The goal here is to find, among 10 crystals of space group P3m1, a crystal with a volume per atom of 28.380 Å³, within 0.500 Å³. Each candidate is calculated separately with LDA in CP2K 2026.2.

Before the search begins, the mean atomic mass is known for every candidate. The table lists these values.

| candidate | mean atomic mass (u) |
|---|---|
| Ti4Te3Se3S2 | 72.94 |
| Al3Ga5Sb3As5 | 73.09 |
| Hg6Te2Se3S | 143.98 |
| PTeI | 95.16 |
| AlBiS3 | 66.43 |
| Al5GaP6 | 32.54 |
| ScGaIn2N4 | 50.04 |
| Si2Ge3Sn3 | 78.77 |
| ZnCdTe2 | 108.25 |
| Ga2InSbN2 | 67.34 |

Earlier results for crystals of space group P3m1 show that those with a higher mean atomic mass mostly have a larger volume per atom. We use this to guide the choice of the next candidate.

1. First, we calculate ScGaIn2N4. The result is 13.889 Å³.
2. Since the result is below the target, we look for a higher mean atomic mass. Hg6Te2Se3S, at 143.98 u, gives 29.427 Å³.
3. The value lies above the target. We therefore choose a crystal with a lower mean atomic mass, namely ZnCdTe2 (108.25 u), which gives 30.356 Å³.
4. The result for ZnCdTe2 moved away from the target, against the rule of thumb. So the mean atomic mass is not all that counts. The search goes on. Since the result is above the target, we look for a lower mean atomic mass. PTeI, at 95.16 u, gives 28.396 Å³.

Since this is close enough to 28.380 Å³, we have found the crystal and stop here after four runs.